The task was to determine at which biaxial strain in the (0001) plane BiFeO3 (R3c) has a band gap of 0.832 eV to within 0.005 eV. I answered it with PBEsol runs in the unnamed plane-wave code. Only the settings -3, -2, -1 and 0 % are open to me for calculations.

At 0 %, the first result was 0.846 eV. I started at the end of the available range and got a value that was too high. That leaves only the settings on one side, and I continued with -2 %, which gave 0.804 eV. From a straight line through the last two runs I expected the target near -0.7 %. The run at -1 %, the nearest setting, gave 0.829 eV. The result lies within the tolerance of the target, so no further runs are needed.